Finding the strain along [100] under uniaxial stress at which HfTa2C3 (I4/mmm) reaches a target density

At which strain along [100] under uniaxial stress does the density of HfTa2C3 (I4/mmm) come to 13.793 g/cm³, within 0.009 g/cm³? This was determined from MACE-MPA-0 calculations in MACE. Only the settings -0.8, 0, +0.8 and +1.6 % are accessible in the present set of runs.

The first run, at +1.6 %, gives 13.675 g/cm³. At this stage the result was too low. It is known that stretching a crystal usually lowers its density, so +0.8 % was chosen next, giving 13.733 g/cm³.

The linear estimate from the last two runs is about -0.03 %. Choosing the nearest setting, 0 %, gives 13.791 g/cm³. Since this result is within the tolerance, no further runs were needed. In total, the search took three runs.